Si2GeSnO8 (P1): finding the biaxial strain in the (001) plane that gives a chosen strain normal to the plane

I looked for the biaxial strain in the (001) plane at which the strain normal to the plane of Si2GeSnO8 (P1) hits 1.2 % (tolerance 0.2 %), using PW91 in SIESTA. Runs are only available at -2.4, -1.2, +1.2 and +2.4 %.

First run at +1.2 %, result -0.7 %. So far the result is too low. Because a crystal that is stretched in a plane usually gets thinner across it, the setting moves to -2.4 %, which gives 1.5 %. The target lies between the results at -2.4 % and +1.2 %, so next is -1.2 %: 0.7 %. Neither -2.4 % nor -1.2 % gets within the tolerance of the target, although 1.2 % lies between their results and no setting exists between them. -2.4 % is closest with 1.5 %, and interpolating between the two gives about -1.9 %.